# Searching crystals that contain nitrogen for a target minimum direct gap

One candidate at a time, r2SCAN+rVV10 calculations in VASP give the minimum direct gap of 11 crystals that contain nitrogen, with the aim of reaching 2.9 eV within 0.1 eV. The crystal structures had been relaxed with PBE before these calculations.

The following table lists the candidates and their mean atomic masses, which are already known.

```
candidate  structure  mean atomic mass (u)
YScN2         P4/mmm                  40.5
YAlGa4N6        P3m1                  39.9
AlNO4            I-4                  17.5
YSc4N5          I4/m                  33.9
GeSn5N8           Pm                  55.6
YScN2           C2/m                  40.5
InAlN2        Pmc2_1                  42.5
GaAlN2         P-4m2                  31.2
ScAlN2        Pna2_1                  25.0
ScAl2InN4         Pm                  33.7
GaInN2         P-4m2                  53.1
```

Since earlier results for crystals that contain nitrogen show that those with a higher mean atomic mass mostly have a smaller minimum direct gap, the mean atomic mass of each candidate offered a guide to where its minimum direct gap would lie. YSc4N5 is calculated first. Its minimum direct gap is 1.0 eV. This is too low, so a crystal with a lower mean atomic mass is next: ScAlN2, whose mean atomic mass is 25.0 u. It gives 3.5 eV. A straight line through the last two results puts the target at a mean atomic mass of about 27.1 u. Of the candidates left, GaAlN2 comes nearest (31.2 u), and it gives 3.1 eV. The last two results, joined by a straight line, point to a mean atomic mass of about 34.3 u. Running ScAl2InN4 (33.7 u), the nearest remaining, gives 2.6 eV. Taken together, the results so far and the rule that guided the search place the mean atomic mass of the wanted crystal between 31.2 u and 33.7 u. None of the candidates still untried falls within that interval, so the search ends here after four runs. The closest result was that of GaAlN2, at 3.1 eV.